# On the dependence of the isotopically pure lattice thermal conductivity at 300 K of WTeS (R3m) on pressure

At which pressure does the isotopically pure lattice thermal conductivity at 300 K of WTeS (R3m) reach 22.4 W/(m K), within 0.1 W/(m K)? Calculations with PET-MAD-S 1.6+D3(BJ) in UPET 0.3.1 are used to answer this. Calculations are available at 0, 0.5, 1 and 2 GPa and at no other settings.

At 0 GPa, the starting point, the result is 21.8 W/(m K).

The first run was placed at one end of the range of settings, and its result came out too low. Only settings on one side are left to try, so the search moves to 1 GPa, which gives 22.9 W/(m K).

The linear estimate from the last two runs is about 0.55 GPa, and the nearest available setting, 0.5 GPa, yields 22.4 W/(m K).

This lies within the tolerance of the target, and the search ends after three runs.